### Among crystals of space group Imm2, a crystal with the wanted minimum direct gap

Among 13 crystals of space group Imm2, we look for one whose minimum direct gap comes to 1.441 eV, with a tolerance of 0.100 eV. We compute the minimum direct gap candidate by candidate, using PBEsol in GPAW.

Earlier calculations supply the formation energy for all candidates, and I list them here.

```
candidate,formation energy (eV/atom)
Al3SbAsP,-0.33
CaSc2TiO6,-3.29
ZrHfSiGeO8,-2.74
CsTlP2S6,-0.52
Al2Ga3Sb5,-0.12
SrCaTi2O6,-3.22
HfSi2SnO8,-2.54
TiSiO4,-2.87
Si3Ge5Sn2,0.05
Si2Ge3Sn,0.05
Hf2SeS3,-1.53
MgZn2Te3,-0.53
Mg2SiH2O5,-2.27
```

The choice follows a trend from earlier results. In crystals of space group Imm2, the minimum direct gap is mostly smaller when the formation energy is higher.

The search opens with Si3Ge5Sn2, which gives 0.313 eV.

The value falls short of the target. We therefore try MgZn2Te3, which has a lower formation energy of -0.53 eV/atom, and obtain 1.534 eV.

This matches 1.441 eV within the tolerance, so the search ends here after two runs.